# Crystals of three elements: screening by density

The density of 10 crystals of three elements is calculated one by one with MACE-MPA-0+D3(BJ) in MACE until one comes to 3.4 g/cm³ within 0.2 g/cm³.

The candidates and their mean atomic masses, known in advance:

| candidate | structure | mean atomic mass (u) |
|---|---|---|
| W2SeS3 | P3m1 | 90 |
| Mo2TeS3 | P-6m2 | 69 |
| ScAl2N3 | P3m1 | 23 |
| ScAlO3 | P6_3/mmc | 24 |
| InB2P3 | R3 | 38 |
| Y4As2S3 | P-6m2 | 67 |
| ScAlN2 | C2/m | 25 |
| ZrSnO4 | I4_1/amd | 46 |
| In2TeSe | P3m1 | 109 |
| HfGeO4 | Cmmm | 53 |

The candidates are crystals of three elements. Earlier results for crystals of three elements indicate that a higher mean atomic mass mostly comes with a higher density, and this guides which candidate is tried.

W2SeS3 comes first and gives 8.1 g/cm³. Too high: the search moves to a lower mean atomic mass, choosing ScAl2N3 (23 u). The result is 3.3 g/cm³. This crystal is the one that was looked for. No further candidates are checked.